## Finding the biaxial strain in the (001) plane at which Sr2HfSnO6 (I4/m) reaches a target band gap

We want the biaxial strain in the (001) plane at which Sr2HfSnO6 (I4/m) has a band gap of 4.352 eV. A tolerance of 0.010 eV is allowed. The runs use PBEsol in VASP 6.6.1. The available settings are -1.5, -1, -0.5 and 0 %. No other values can be run.

Starting at 0 % gives 4.121 eV. As the first run was made at an end of the range and fell short, there is just one direction left to explore. Trying -0.5 % gives 4.198 eV. A straight line through the last two runs reaches the target at about -1.50 %. The nearest available setting is -1.5 %. It gives 4.349 eV. The result lies within the tolerance, so the search is over.